At what biaxial strain in the (111) plane does the volume per atom of OsGe (P2_13) reach 13.870 Å³, within 0.020 Å³? This is determined by calculations with PET-OMAD-S+D3(BJ) in UPET. Only the settings -0.8, 0, +0.8 and +1.6 % are available for runs.

At +1.6 %, the first calculation yields 14.350 Å³.

It is known that stretching a crystal usually gives it more volume. With the current value too high, this points to 0 % as the next setting, which gives 14.028 Å³.

From a straight line through the last two points, about -0.79 % is expected to meet the target. The nearest setting is -0.8 %, and it gives 13.866 Å³.

This is within the tolerance, and the search ends here.